For Ta2Co3Mo3 (Amm2), the question is which pressure brings the mean nearest-neighbour distance to 2.5624 Å, within 0.0010 Å. This is answered by calculations with PBE in Quantum ESPRESSO 7.5. Runs are limited to 0, 3, 6 and 9 GPa, and no intermediate settings are available.

We begin at 0 GPa, which gives 2.5796 Å.
So far the value is too high. It is known that pressure usually brings the atoms closer together. The search therefore moves to 6 GPa, which gives 2.5625 Å.
With this, the target of 2.5624 Å is met within the tolerance, and the search stops here.